## The strain along [001] under uniaxial stress required for a target density in CsBiO3 (cubic perovskite)

We sought the strain along [001] under uniaxial stress at which the density of CsBiO3 (cubic perovskite) reaches 7.53 g/cm³ within 0.01 g/cm³, using PET-OMat-S calculations in UPET 0.3.1. Calculations are available only at the following settings: -2.4, -1.6, -0.8 and 0 %.

The first run, at 0 %, gives 7.49 g/cm³. Because stretching a crystal usually lowers its density, a value that is too low indicates on which side the target lies. The next run was therefore made at -1.6 % and yielded 7.57 g/cm³. Drawing a straight line through the two most recent runs gives an estimate of about -0.80 %. The nearest setting available is -0.8 %, which yields 7.53 g/cm³. With the target of 7.53 g/cm³ reproduced within the tolerance, the search is complete.